# Search over strain along [010] under uniaxial stress for a specified Fermi velocity of AlCuAgPt (Pmmm)

The task is to find the strain along [010] under uniaxial stress at which the Fermi velocity of AlCuAgPt (Pmmm) reaches 7.743 ×10⁵ m/s, to within 0.007 ×10⁵ m/s. Calculations with r2SCAN in GPAW are used to answer it. Runs are limited to -1, -0.5, 0, +0.5 and +1 %, and no intermediate settings are available.

At 0 % the result is 7.700 ×10⁵ m/s. This is too low, and a single run does not show which way to go, so a second run was made at −1 %. It gives 7.631 ×10⁵ m/s. Drawing a straight line through the two most recent results puts the target near +0.62 %. At +0.5 %, the closest available setting, the result is 7.729 ×10⁵ m/s. The change was in the right direction but insufficient, so we went on to +1 %, which gives 7.762 ×10⁵ m/s. The bracketing settings +0.5 % and +1 % are neighbours, and neither brings the result within tolerance of the target, which is 7.743 ×10⁵ m/s. Of the two, +0.5 % is closer, at 7.729 ×10⁵ m/s. A linear fit between them meets the target at approximately +0.71 %.